This search looks among 11 films with (10-10) faces for one whose electron affinity is 4.6 eV within 0.1 eV, calculating candidates one by one with PBEsol in GPAW. The calculations start from structures that had already been relaxed with r2SCAN.

The candidates and their band gaps, known from earlier calculations, are listed below.

| candidate | crystal structure | film | band gap (eV) |
|---|---|---|---|
| CsCdBr3(10-10) | P6_3/mmc | 19.8 Å | 2.93 |
| Cd3TeSe2(10-10) | P6_3mc | 3.8 Å | 1.69 |
| SiC(10-10) | P6_3mc | 5.3 Å, H-capped | 3.16 |
| HgSe(10-10) | P3_121 | 9.8 Å | 1.24 |
| ZnHgS2(10-10) | P6_3mc | 3.4 Å | 1.41 |
| ZnO(10-10) | wurtzite | 11.4 Å | 0.86 |
| KAlMo2O8(10-10) | P-3m1 | 9.7 Å | 0.48 |
| ZnSe(10-10) | wurtzite | 10.4 Å | 1.70 |
| KBiS2(10-10) | R-3m | 7.2 Å | 0.16 |
| BN(10-10) | wurtzite | 8.8 Å | 3.69 |
| MgCd5SeS5(10-10) | P31m | 18.6 Å | 1.55 |

The choice of candidates was guided by earlier results for films with (10-10) faces, in which a larger band gap mostly came with a smaller electron affinity.

We begin with Cd3TeSe2(10-10), which gives 3.7 eV.

This is too low, so a crystal with a smaller band gap comes next: ZnO(10-10), whose band gap is 0.86 eV. It gives 5.0 eV.

The straight line through the last two points reaches the target at a band gap near 1.12 eV, and HgSe(10-10), whose band gap of 1.24 eV is closest among those left, yields 4.6 eV.

The search ends with HgSe(10-10), whose result of 4.6 eV meets the target of 4.6 eV, after three runs.